The target is a minimum direct gap of 2.84 eV, with a tolerance of 0.30 eV, and the candidates are 10 crystals of space group P4/nmm. Their minimum direct gap is calculated individually with mBJ in VASP. The geometries on which these values rest were obtained by relaxation with PBEsol. For all candidates the mean atomic mass is available in advance. It is listed below.

| candidate | mean atomic mass (u) |
|---|---|
| NaLiO | 15.31 |
| KLiTe | 57.88 |
| Na2InH4ClO4 | 22.02 |
| Na2AlH4ClO4 | 14.70 |
| KCdSb | 91.09 |
| KCdBi | 120.16 |
| Na2BH4ClO4 | 13.36 |
| TaVO5 | 44.56 |
| Na2GaH4ClO4 | 18.27 |
| LiBeSb | 45.90 |

For crystals of space group P4/nmm, previous calculations indicate that the minimum direct gap is mostly smaller where the mean atomic mass is higher. The candidates are selected on this basis. LiBeSb is calculated first and gives 1.09 eV. Since the value is too low, the search moves to a lower mean atomic mass and takes Na2InH4ClO4 (22.02 u), which yields 6.34 eV. A straight line through the last two results places the target at a mean atomic mass of about 37.94 u. Of the remaining candidates, TaVO5 comes nearest (44.56 u), and it gives 2.83 eV. The crystal sought has thereby been found, after three runs in total.